Which pressure gives SiGe (zinc blende) a minimum direct gap of 1.608 eV, within 0.010 eV, is determined here by calculations with PBEsol in FLEUR. Runs could be performed at 0, 0.5, 1, 1.5 and 2 GPa and at no other settings.

To begin with, a run at 0 GPa gives 1.544 eV.
With the first run placed at the extreme end of the range and its result too low, the search could only move in one direction. 0.5 GPa was therefore tried next, giving 1.605 eV.
The result falls within the tolerance, which concluded the search.